A target mean nearest-neighbour distance among crystals that contain caesium

The aim is to find, among 13 crystals that contain caesium, a crystal whose mean nearest-neighbour distance is 2.7016 Å within 0.0400 Å. Each candidate is calculated in turn with PBE in VASP.

The known mean atomic masses of the candidates are listed below.

| candidate | mean atomic mass (u) |
|---|---|
| CsKF2 (P4/mmm) | 52.5 |
| CsCaIBr2 (P4/mmm) | 91.9 |
| Cs2InTlF6 (Fm-3m) | 69.9 |
| CsNaHI (P4mm) | 71.0 |
| CsTlBrCl (P4mm) | 113.2 |
| CsTe2O6 (Fd-3m) | 53.8 |
| Cs2MnNiI6 (P-3m1) | 114.1 |
| Cs4Te5Se (Cm) | 124.9 |
| Cs3Na2Br5 (I4/mmm) | 84.4 |
| Cs2YTa2O8 (P4/mmm) | 65.0 |
| CsRbInAgCl6 (F-43m) | 65.4 |
| CsTi2P2 (I4/mmm) | 58.1 |
| Cs2AlCuCl6 (P4/mmm) | 56.9 |

For crystals that contain caesium, earlier results show that the mean nearest-neighbour distance is mostly larger when the mean atomic mass is higher, so the next candidate is chosen with that in mind.

Calculated first, CsCaIBr2 gives a mean nearest-neighbour distance of 3.1726 Å. Since the value is too high, CsTi2P2 follows, with its lower mean atomic mass of 58.1 u. The result is 2.7403 Å. It is therefore the crystal that was sought, and no further candidates need checking.